# A worked search: the density of crystals of space group R3m that contain oxygen

In this example we had 9 crystals of space group R3m that contain oxygen and wanted to find one with a density of 10.62 g/cm³, within 0.10 g/cm³. We calculated the density with vdW-DF-C09 in SIESTA 5.4.2, one candidate at a time. The mean atomic mass of each candidate was known beforehand and is listed below.

```
candidate	mean atomic mass (u)
KNbO3	36
NaCNO	16
SrHfO2	75
LiSbSO	44
MgAlGaO4	26
SrZrO2	53
MgSn7O8	61
ZnSiO3	28
CoPtSeO	87
```

From earlier results we knew that, for crystals of space group R3m that contain oxygen, the density mostly rose with the mean atomic mass. So when we needed a higher density, we looked at candidates with a higher mean atomic mass. The search started with KNbO3. The calculation gave 4.67 g/cm³. Since the value was too low, the next candidate needed a higher mean atomic mass. We took CoPtSeO (87 u), which gave 10.55 g/cm³. Its result fell within the tolerance of the target, and we ended the search after two runs.